### How to set the biaxial strain in the (001) plane so that Cd4TeSe2S (Pm) reaches a chosen strain normal to the plane

To find the biaxial strain in the (001) plane that brings the strain normal to the plane of Cd4TeSe2S (Pm) to 1.1 % (within 0.2 %), I ran a series of r2SCAN calculations with VASP 6.6.1. Only the following settings are available for the runs: -2, -1, +1 and +2 %.

The first run, at +2 %, gives -2.2 %. At this point the result is too low. The physics helps here: a crystal that is stretched in a plane usually gets thinner across it. So +1 % is the sensible next step, and it returns -1.1 %. From the last two results, a straight line hits the target at roughly -1.0 %. The nearest setting, -1 %, gives 1.1 %. The result is within the tolerance around the target, which ends the search after three runs.